**Tuning Ga2AsP (P3m1) to a wanted ionisation energy by varying the thickness of a film with (11-20) faces**

The question is at which thickness of a film with (11-20) faces the ionisation energy of Ga2AsP (P3m1) reaches 5.25 eV, within 0.02 eV. I answered it with PBEsol calculations in VASP. The settings available are 3.9, 5.9, 7.8 and 9.8 Å. No other values can be run.

The first run, at 3.9 Å, gives 5.66 eV.

Too high on the first try, and that try was already at one end of the range. So the remaining candidates all lie on one side, and the next run uses 7.8 Å, giving 5.35 eV.

The direction was right, but the change was too small. Going further, to 9.8 Å, gives 5.26 eV.

That is within the tolerance, so the search stops here.